This search goes through 11 crystals that contain palladium looking for a minimum direct gap of 3.59 eV (tolerance 0.07 eV). Each candidate is calculated on its own, using HSE06@PBE in GPAW 26.7.0. All geometries had been relaxed with PBE before this step.

We already have the mean atomic mass for all candidates, listed here:

| candidate | mean atomic mass (u) |
|---|---|
| KNaPdH4 (I-4m2) | 24.6 |
| Cs2PdCl6 (Fm-3m) | 65.0 |
| Li2Pd4BiAsO8 (P4mm) | 53.2 |
| Mg4PdO6 (R-3c) | 27.2 |
| Cs2PdAs2 (Cmcm) | 104.4 |
| Cs2PdC2 (P-3m1) | 79.3 |
| Sr4PdO6 (R-3c) | 50.3 |
| NaAgPdH4 (I-4m2) | 34.5 |
| Ba4PdO6 (R-3c) | 68.3 |
| K2PdAs2 (Cmcm) | 66.9 |
| BePdF6 (R-3) | 28.7 |

Earlier work on crystals that contain palladium suggests a rule of thumb: where the mean atomic mass is higher, the minimum direct gap is mostly smaller. We follow it here. Starting with Ba4PdO6: 2.83 eV. Below target. Next is NaAgPdH4, with a lower mean atomic mass (34.5 u). Result: 1.99 eV. The result for NaAgPdH4 goes against the guide, so there is more at play than mean atomic mass. We keep going. As the value lies below the target, Mg4PdO6 is selected, having a lower mean atomic mass of 27.2 u. It gives 3.71 eV. From a straight line through the last two results, we'd want a mean atomic mass near 27.7 u. BePdF6 comes nearest (28.7 u) and gives 3.63 eV. This one fits 3.59 eV within the tolerance, so the search ends here after four runs.